There are 11 crystals of space group Pm to choose from, and the goal is a volume per atom of 27.45 Å³ within 0.50 Å³. Candidates are calculated in turn with optB88-vdW in CP2K.

Every candidate has a known mean atomic mass, shown in the following table.

| candidate | mean atomic mass (u) |
|---|---|
| W3MoTe6Se2 | 131 |
| Co2Pt2Si3Ge | 83 |
| Ti2W2Te6SeS | 112 |
| WMoSi3Ge | 73 |
| V2W2Si5Ge3 | 69 |
| Ge3SnSe2S2 | 70 |
| HfSn3Se3S5 | 78 |
| HfSn3SeS7 | 70 |
| TiNbTe2Se2 | 92 |
| TiSn3Se3S5 | 67 |
| Ta3WTe7Se | 142 |

The choice follows a trend seen in earlier results for crystals of space group Pm: those with a higher mean atomic mass mostly have a larger volume per atom as well.

I started with TiSn3Se3S5 and got a volume per atom of 23.97 Å³. The result is below the target, so I moved to a crystal with a higher mean atomic mass, namely Co2Pt2Si3Ge at 83 u. It gives 14.06 Å³. The value for Co2Pt2Si3Ge went away from the target despite its mean atomic mass, so that property alone does not settle it. The search goes on from here. Since the value falls short, a candidate with a higher mean atomic mass comes next. That is W3MoTe6Se2 (131 u), which gives 26.46 Å³. A straight line through the last two results puts the target at a mean atomic mass of about 135 u. Of the remaining candidates, Ta3WTe7Se comes closest with 142 u, and it gives 27.19 Å³. That matches the target within the tolerance, so the search stops with this crystal.